A search through crystals of space group P-4m2 for a given minimum direct gap

This search aims to find which of 12 crystals of space group P-4m2 reaches a minimum direct gap of 1.98 eV, to within 0.08 eV. The calculations use revPBE in GPAW 26.7.0, one crystal after another. The table below lists the mean atomic mass of each candidate, which is already known.

\begin{tabular}{lr}
\hline
candidate & mean atomic mass (u) \\
\hline
HfSnO4 & 60.20 \\
Si5Ge6Sn & 57.91 \\
GeSnO4 & 42.56 \\
Al2SbAs & 62.66 \\
HfGeO4 & 52.52 \\
ZrSnO4 & 45.66 \\
GaAlN2 & 31.18 \\
TiGeO4 & 30.75 \\
ScGaN2 & 35.67 \\
Si11Ge & 31.80 \\
InAlSb2 & 96.33 \\
ZrGeO4 & 37.98 \\
\hline
\end{tabular}

The choice is guided by a trend seen in earlier results for crystals of space group P-4m2: those with a higher mean atomic mass mostly have a smaller minimum direct gap.

First in line is InAlSb2, with a calculated minimum direct gap of 0.27 eV. Being too low, the result points towards a lower mean atomic mass, so HfSnO4 is tried next. Its mean atomic mass is 60.20 u, and it yields 1.86 eV. A linear estimate places the target at a mean atomic mass of around 57.47 u, so the next candidate is Si5Ge6Sn, whose mean atomic mass is 57.91 u. It gives 0.41 eV. The result for Si5Ge6Sn does not follow the rule of thumb and ends up further from the target. Clearly the mean atomic mass is not everything, and the search proceeds. Since the value is below the target, the search moves to a crystal with a lower mean atomic mass, namely TiGeO4 (30.75 u), which gives 1.97 eV. The result sits close enough to the target to settle the matter, and the search ends with this crystal after four runs.